The aim here is to find the pressure at which Mg2ZnCdO4 (R-3m) has a volume per atom of 10.32 Å³, to within 0.04 Å³, using PBEsol in VASP. Runs are only possible at the following settings: 0, 5, 10 and 15 GPa.

Our first run is at 5 GPa and gives 10.05 Å³. It is well established that pressure lowers the volume per atom. With the current value too low, the sensible next choice is 0 GPa, and it yields 10.35 Å³. This is close enough to the target of 10.32 Å³, within the tolerance, and the search ends after two runs.